Using HSE06@PBE in GPAW 26.7.0, we look for the pressure that brings the band gap of ZnAl2SiO6 (P-3m1) to 2.77 eV, within 0.01 eV. The structures used here come from an earlier relaxation with PBE+D3(BJ), not with the method of the present calculations. The runs can only be made at the following settings: 0, 1.5, 3 and 4.5 GPa.

The first run, at 0 GPa, gives 2.59 eV. The first run used a setting at one end of the range, and its value came out too low. Only settings on one side remain, so the next run uses 1.5 GPa. It gives 2.64 eV. From the last two runs, a linear estimate gives about 5.4 GPa. The run at 4.5 GPa, the nearest setting available, yields 2.76 eV. That is close enough to 2.77 eV, and no further runs are needed.